Target: maximum zone-centre phonon frequency without LO shift of Al2GaAs2P (I-4m2) equal to 390.7 cm⁻¹, tolerance 1.0 cm⁻¹. Variable: biaxial strain in the (001) plane. Method: PBE. Program: VASP. Runs are available only at the following settings: 0, +1, +2 and +3 %.

The first run is made at 0 % and gives 404.6 cm⁻¹.

Run 1 was made at an extreme setting, and its result was too high. The search therefore continues on one side only, with +2 %. Result: 390.9 cm⁻¹. This is within the tolerance, and the search ends.